Among 15 crystals of three elements, we look for a longitudinal speed of sound of 6.6 km/s with a tolerance of 0.1 km/s. The longitudinal speed of sound of each candidate is calculated with MACE-MPA-0 in MACE 0.3.16, one at a time. From earlier calculations, the mean nearest-neighbour distance of every candidate is already known:

| candidate | structure | mean nearest-neighbour distance (Å) |
|---|---|---|
| MnIrGe2 | P6/mmm | 2.524 |
| MgZrBi2 | R-3m | 3.022 |
| LaYCl6 | P-3 | 2.830 |
| CaZnO2 | I4_1/amd | 2.109 |
| Ni2SiGe | Pmc2_1 | 2.315 |
| NiPd3Si8 | Pmmm | 2.428 |
| Ga2B3P5 | Imm2 | 2.064 |
| Sn3Pb4Te7 | C2/m | 3.226 |
| Pt2PbO3 | Cmmm | 2.135 |
| Sc6VTe2 | P-62m | 2.877 |
| Hf2V2N3 | R3m | 2.125 |
| MgFeCo2 | P4/mmm | 2.500 |
| ZrTiGe | Cmcm | 2.681 |
| Pd6Si2Ge | P-62m | 2.486 |
| TiAlNi2 | Heusler | 2.546 |

Among crystals of three elements, a larger mean nearest-neighbour distance mostly goes with a lower longitudinal speed of sound, as earlier results show. We use this to choose among the candidates.

1. Candidate 1 is MnIrGe2, with a calculated longitudinal speed of sound of 4.8 km/s.
2. The result is below the target. The next choice is a crystal with a smaller mean nearest-neighbour distance: Ga2B3P5, at 2.064 Å. It gives 6.8 km/s.
3. From the last two results, a straight line points to a mean nearest-neighbour distance near 2.110 Å. CaZnO2 is nearest among those left, with 2.109 Å, and gives 6.6 km/s.

The value is within the tolerance. This crystal is therefore the one sought, and the search ends after three runs.